Searching crystals that contain arsenic for a given basal-plane lattice thermal conductivity at 300 K

Target: a basal-plane lattice thermal conductivity at 300 K of 72 W/(m K), within 2 W/(m K). Candidates: 9 crystals that contain arsenic. Each is calculated in turn with PET-MAD-S 1.6, using UPET 0.3.1.

Known Debye temperatures of the candidates, from earlier calculations:

| candidate | structure | elastic Debye temperature (K) |
|---|---|---|
| CaCd2As2 | P-3m1 | 263.4 |
| AlInAs2 | P-4m2 | 289.7 |
| AlGa2As3 | I-4m2 | 338.7 |
| Al4AsP3 | R3m | 489.4 |
| In7Sb2As4P | R3m | 223.2 |
| B5SbAsP3 | R3m | 756.6 |
| Ga5SbAsP3 | R3m | 349.8 |
| Al5SbAsP3 | R3m | 417.8 |
| In5SbAsP3 | R3m | 246.9 |

Since earlier results for crystals that contain arsenic mostly pair a higher Debye temperature with a higher basal-plane lattice thermal conductivity at 300 K, the search is guided by the Debye temperature.

1. For In5SbAsP3, the first candidate, the basal-plane lattice thermal conductivity at 300 K is 14 W/(m K).
2. Too low, so next a crystal with a higher Debye temperature: Al5SbAsP3, at 417.8 K. It gives 38 W/(m K).
3. Since the value is too low, the next candidate has a higher Debye temperature: Al4AsP3, with 489.4 K. Result: 72 W/(m K).

This is the crystal sought, and the search stops here after three runs.